Among 10 crystals of the CsCl type, we searched for one with a longitudinal speed of sound of 4.469 km/s, within 0.080 km/s, calculating one candidate at a time with SIESTA 5.4.2 at the revPBE level.

For each candidate, the table below gives the volume per atom obtained in earlier calculations.

```
candidate  volume per atom (Å³)
TiRu                     14.895
YZn                      23.152
RuSi                     12.836
AlRu                     13.690
GaRu                     14.239
FeMo                     13.976
TaNb                     18.469
AlNi                     12.322
LaHg                     29.811
MoSb                     18.976
```

In earlier results for crystals of the CsCl type, crystals with a larger volume per atom mostly had a lower longitudinal speed of sound, which guides the selection here.

Calculated first, RuSi has a longitudinal speed of sound of 6.623 km/s.

As the result is too high, YZn was taken next because of its larger volume per atom, 23.152 Å³, and it gives 4.470 km/s.

With this result, the search has found the crystal it was looking for, after two runs.